**Strain along [001] under uniaxial stress required for a chosen density in Zr2TiPdSi4 (Pm)**

The aim is to find the strain along [001] under uniaxial stress at which Zr2TiPdSi4 (Pm) has a density of 5.71 g/cm³ to within 0.01 g/cm³, using r2SCAN in VASP 6.6.1. Only 0, +1.5, +3 and +4.5 % can be used as settings for the runs.

We started at 0 %, which gives 5.75 g/cm³. Because stretching a crystal usually lowers its density, a result that is too high calls for a move towards +1.5 %. That run gives 5.71 g/cm³. That falls within the tolerance, which ends the search after two runs.